For AlGa (Cm), which shear strain between [001] and [010] gives a mean nearest-neighbour distance of 2.8145 Å, within 0.0040 Å? I find out by running WC calculations in SIESTA. Keep in mind that the calculations cover just 0, +2.25, +4.5 and +6.75 %. Values in between were not computed.

I begin with 0 %, which yields 2.8352 Å. My first run already used a setting at one end of the range, and its value came out too high. That leaves only settings on one side, so I try +2.25 % next. It gives 2.8130 Å. Close enough: the search finishes here, after two runs in total.